**Ba3HfTi2O9 (Cmmm): setting the volume per atom by strain along [100] under uniaxial stress**

For Ba3HfTi2O9 (Cmmm), the strain along [100] under uniaxial stress is varied until the volume per atom reaches 13.668 Å³, within 0.010 Å³. Each value comes from MACE-MPA-0 in MACE 0.3.16. Runs are only possible at the settings -2, -1, 0, +1 and +2 %.

The first run, at 0 %, gives 13.695 Å³. Stretching a crystal usually gives it more volume. With the value so far too high, the search continues at -2 %, which yields 13.556 Å³. The target lies between the results at -2 % and 0 %, so the next run is at -1 %. It gives 13.625 Å³. The closest result is 13.695 Å³ for 0 %, which is still outside the tolerance. Its neighbour setting gives a result on the other side of 13.668 Å³, so the target lies between -1 % and 0 %. A straight line through both results crosses the target at about -0.4 %.